At which pressure does Ga2CuAgSe4 (I-4) reach a band gap of 0.320 eV, within 0.010 eV? We determine this by RPBE calculations with GPAW 26.7.0. Structural relaxation was done beforehand, with PBEsol. The runs can only be carried out at the following settings: 0, 1.5, 3 and 6 GPa.

At 0 GPa, the first calculation gives 0.235 eV.
We started at the edge of the range of settings, and the value obtained there falls short of the target. This leaves only one side open. The second step therefore takes 1.5 GPa, and the calculation returns 0.315 eV.
Since this value is within the tolerance, we stop here, after two runs.